### Finding the pressure that gives Ga4AsP3 (Amm2) a chosen lattice parameter b

For Ga4AsP3 (Amm2), the lattice parameter b is to reach 7.9051 Å, within 0.0100 Å. The pressure needed for this is found with GFN1-xTB calculations in tblite. Values can be obtained at 0, 1.5, 3 and 6 GPa, but not in between.

At 0 GPa, the first run gives 8.0260 Å.

So far the value is too high. It is known that pressure usually shortens the lattice parameters. The search therefore moves to 3 GPa, which gives 7.9058 Å. This is within the tolerance. The search ends here.